Task: find which of 8 crystals that contain sulfur has a density of 3.658 g/cm³, within 0.080 g/cm³. The density is calculated for one candidate at a time, with B1WC in VASP.

The search starts from the known mean atomic mass of each crystal, listed here.

```json
[
  {"candidate": "Sn2SeS3 (R-3m)", "mean atomic mass (u)": 68.8},
  {"candidate": "Sn2TeS3 (R-3m)", "mean atomic mass (u)": 76.9},
  {"candidate": "AlCuS2 (Pmn2_1)", "mean atomic mass (u)": 38.7},
  {"candidate": "Mg3ZnTeSe2S (Amm2)", "mean atomic mass (u)": 57.0},
  {"candidate": "ZnHg3TeSe2S (Amm2)", "mean atomic mass (u)": 123.1},
  {"candidate": "Sr6Si2SO (C2/m)", "mean atomic mass (u)": 63.0},
  {"candidate": "Sn4TeSeS6 (R3m)", "mean atomic mass (u)": 72.8},
  {"candidate": "ZnCd3TeSe2S (Amm2)", "mean atomic mass (u)": 90.0}
]
```

In earlier results for crystals that contain sulfur, mean atomic mass and density mostly rise together. A higher mean atomic mass points to a higher density. The next candidate is picked on that basis. Start: ZnCd3TeSe2S, with a density of 5.543 g/cm³. The result is above target. We move to a lower mean atomic mass and pick Mg3ZnTeSe2S (57.0 u). Result: 3.703 g/cm³. This crystal fits the target 3.658 g/cm³. The search ends here, after two runs.